We look for the thickness of a hydrogen-capped film with (311) faces at which Si (diamond) has a band gap of 0.935 eV, within 0.040 eV, and run PBEsol calculations in the unnamed code to find it. A run is possible at 6.6, 9.8, 13.1 and 16.4 Å, and at no setting in between or beyond.

We start at 16.4 Å and obtain 0.792 eV.

A value that is too low at the outermost setting leaves only one direction open. The search therefore tries 13.1 Å next and obtains 0.925 eV.

That matches the target of 0.935 eV within the tolerance, and the search ends after two runs.